**A search over biaxial strain in the (0001) plane for a target volume per atom of Ga4TeSe3 (P3m1)**

The question here is which biaxial strain in the (0001) plane gives Ga4TeSe3 (P3m1) a volume per atom of 25.69 Å³, within 0.03 Å³. We calculate the volume per atom with PBE+D3(BJ), using GPAW 26.7.0. Our runs are limited to the settings -0.5, 0, +0.5 and +1 %.

We start at 0 % and obtain 25.87 Å³.

The current value is too high, and stretching a crystal usually gives it more volume. The next setting is therefore -0.5 %. It returns 25.70 Å³.

Since the value is within the tolerance, the search ends.